At which share of Ti replaced by Sn does the mean nearest-neighbour distance of BaSr2Ti3O9 (P-3m1) reach 2.1666 Å, within 0.0070 Å? This section answers the question with PBE calculations in VASP 6.6.1. Keep in mind that the settings are fixed in advance. Only 0, 33.3, 66.7 and 100 % can be used.

The search begins with a run at 33.3 %, which gives 2.1459 Å. The value is below the target. With only one run, the direction is not yet known, so we try 0 % next, which gives 2.1433 Å. That step moved away from the target. We therefore go to the other side, to 100 %, which gives 2.2264 Å. One result at 33.3 % and one at 100 % enclose the target. The next step is 66.7 %, between them, with a result of 2.1791 Å. No available setting meets the tolerance. The neighbouring settings 33.3 % and 66.7 % give results on either side of 2.1666 Å, and of these 66.7 % comes closest with 2.1791 Å. Interpolating linearly between them, the target would be reached at about 54 %.